We want a crystal with an elastic constant C44 of 24 GPa, to within 3 GPa, from a list of 9 crystals of space group P4/mmm. The calculations, with SevenNet-l3i5 in SevenNet 0.13.0, go one candidate at a time. Earlier calculations already provide the volume per atom of each candidate, as listed below.

```
candidate	volume per atom (Å³)
LiCuI2	25.10
Ba3Ti2TaO9	13.60
La2TiRuO6	12.54
CoMoSi4	14.36
RbKNb2O6	13.55
CsLaSb2O7	16.39
RbLaHf2O6	14.20
TiNbAl5Co	15.27
Cs2AgPBr6	33.09
```

Earlier results for crystals of space group P4/mmm show that those with a larger volume per atom mostly have a lower elastic constant C44. This trend guides the choice among the candidates. We start with RbKNb2O6. Its elastic constant C44 is 83 GPa. Too high, so we move to a larger volume per atom. The choice is LiCuI2, whose volume per atom is 25.10 Å³, and its result is 17 GPa. The last result lies below the target, which calls for a smaller volume per atom. The candidate TiNbAl5Co, at 15.27 Å³, yields 43 GPa. The last result lies above the target, which calls for a larger volume per atom. The candidate CsLaSb2O7, at 16.39 Å³, yields 21 GPa. With this, the target of 24 GPa is met within the tolerance, and the search among the crystals is over.